Band gap as the selection criterion among crystals of space group Pmn2_1 that contain nitrogen

This search looked for a band gap of 4.163 eV, within 0.100 eV, among 13 crystals of space group Pmn2_1 that contain nitrogen. The band gap was computed candidate by candidate with PBE in Quantum ESPRESSO. Structure relaxation had been done earlier with PBEsol. Known values of the mean atomic mass for the candidates were as follows.

```
candidate  mean atomic mass (u)
InAlN2                    42.45
ScGaN2                    35.67
HfTiN                     80.12
ZrTiN                     51.03
AlBN2                     16.45
HfAlN                     73.16
TiWN                      81.90
ScBN2                     20.95
GaAlN2                    31.18
HfMoN                     96.15
Zn3WN4                    54.50
ZrHfN                     94.57
GaInN2                    53.14
```

The choice of candidates followed a trend seen in earlier results for crystals of space group Pmn2_1 that contain nitrogen: where the mean atomic mass was higher, the band gap was mostly smaller.

First, ZrHfN was calculated. Its band gap came out as 0.000 eV.

Below target, so the search moved to a lower mean atomic mass: ScBN2 (20.95 u) gave 0.804 eV.

Too low. A lower mean atomic mass was sought, and AlBN2, at 16.45 u, gave 4.149 eV.

It matched 4.163 eV within the tolerance, which identified it as the crystal looked for. The search took three runs.